**Locating the biaxial strain in the (001) plane that yields a desired density for Ba3ZrTi2O9 (Pmm2)**

We determine the biaxial strain in the (001) plane at which Ba3ZrTi2O9 (Pmm2) attains a density of 5.924 g/cm³ to within 0.010 g/cm³, using r2SCAN in VASP 6.6.1. Only the settings 0, +1.2, +2.4 and +3.6 % are admissible for the calculations.

The search begins at 0 %, with a result of 6.011 g/cm³. +2.4 % is chosen next because the value is too high and stretching a crystal usually lowers its density. This run gives 5.843 g/cm³. Drawing a straight line through the last two results points to about +1.2 %. The run at +1.2 %, closest to this, gives 5.929 g/cm³. This lies within the tolerance, and the search ends after three runs.